Which of 12 crystals of three elements has a maximum zone-centre phonon frequency without LO shift of 281 cm⁻¹ within 30 cm⁻¹? Candidates are calculated one after the other with PBEsol in Quantum ESPRESSO 7.5. The mean atomic mass of each candidate is already known and is listed below.

```
candidate	structure	mean atomic mass (u)
CsHF2	I4/mcm	43
Al2GaN3	P3m1	28
NaLi2H3	P-3m1	7
LiHgP	half-Heusler	80
MgSiAs2	Pna2_1	51
CsCuO2	Cmcm	57
Cs4SeS4	P-43m	82
KBrF6	R-3	29
CaZn3O4	R-3m	38
MgTiO3	R-3	24
PbZrO3	P4mm	69
NaNbO3	R3c	33
```

In earlier results for crystals of three elements, mean atomic mass and maximum zone-centre phonon frequency without LO shift mostly change in opposite directions. Candidates are chosen accordingly. The search starts with NaLi2H3, which gives 1002 cm⁻¹. Above target. Next is MgSiAs2, with a higher mean atomic mass (51 u). Result: 401 cm⁻¹. Fitting a straight line to the last two points, the target corresponds to a mean atomic mass near 60 u. CsCuO2, at 57 u, is the nearest candidate left and yields 664 cm⁻¹. Contrary to expectation, CsCuO2 lies further from the target. Factors other than the mean atomic mass evidently matter, and the search goes on. Since the value is above the target, LiHgP is chosen next for its higher mean atomic mass of 80 u. It yields 267 cm⁻¹. This is the required crystal. The search is complete after four runs.